This record addresses the following question: which of 12 crystals of space group P-6m2 that contain sulfur has a maximum zone-centre phonon frequency without LO shift of 250.37 cm⁻¹, within 5.00 cm⁻¹? The maximum zone-centre phonon frequency without LO shift is calculated for one candidate at a time with rVV10 in the unnamed plane-wave code.

The table below lists, for each candidate, the volume per atom obtained in earlier calculations.

\begin{tabular}{lr}
\hline
candidate & volume per atom (Å³) \\
\hline
NbReMo2S8 & 18.91 \\
NbSnS4 & 21.50 \\
CdZnS2 & 25.47 \\
WTeS & 22.25 \\
GaInSeS & 26.47 \\
NbWS4 & 19.30 \\
VSbS4 & 20.87 \\
GaHgSeS & 27.74 \\
TiWTe2S2 & 22.47 \\
NbSbS4 & 21.82 \\
PtMoS4 & 19.34 \\
TaSbS4 & 21.82 \\
\hline
\end{tabular}

Earlier results for crystals of space group P-6m2 that contain sulfur show that those with a larger volume per atom mostly have a lower maximum zone-centre phonon frequency without LO shift. This guides the choice of the next candidate.

1. The search starts with NbSbS4, which gives 356.40 cm⁻¹.
2. To bring the result down, a crystal with a larger volume per atom is chosen, namely GaHgSeS at 27.74 Å³, and it yields 251.75 cm⁻¹.

This value lies within the tolerance, which identifies the crystal sought. The search stops after two runs.